# Tuning the mean nearest-neighbour distance of Zr3Cu (Cu3Au type) by strain along [111] under uniaxial stress

For Zr3Cu (Cu3Au type), the strain along [111] under uniaxial stress is varied until the mean nearest-neighbour distance comes to 3.0317 Å within 0.0010 Å. Method: r2SCAN, program: GPAW. Only the settings -1.5, -1, -0.5 and 0 % are available for calculation.

The search begins at 0 %, which gives 3.0392 Å. Because stretching a crystal usually moves its atoms apart, and the value obtained so far is too high, the search was moved to -0.5 %. This run gave 3.0311 Å. This falls within the tolerance, so no further settings were tried.